## The volume per atom of AlGa2N3 (Pm) and the share of N replaced by As that delivers it

The question is simple: for which share of N replaced by As does the volume per atom of AlGa2N3 (Pm) come to 22.4 Å³, within a margin of 0.6 Å³? Calculations with PBEsol in the unnamed plane-wave code supply the answer. The calculations can only be run at a fixed set of settings, however: 0, 33.3, 66.7, 83.3 and 100 %.

We begin at 33.3 %, which yields 15.1 Å³. This is below the target, but one run alone cannot say in which direction to move. A second run at 0 % gives 11.1 Å³.

A straight line through the last two runs reaches the target at about 94 %. The nearest available setting is 100 %, which gives 22.7 Å³. That lies within the tolerance, and no further runs are needed.

The full sequence of calculations, as described above, is set out in the table below.

| share replaced (%) | volume per atom (Å³) |
|---|---|
| 33.3 | 15.1 |
| 0 | 11.1 |
| 100 | 22.7 |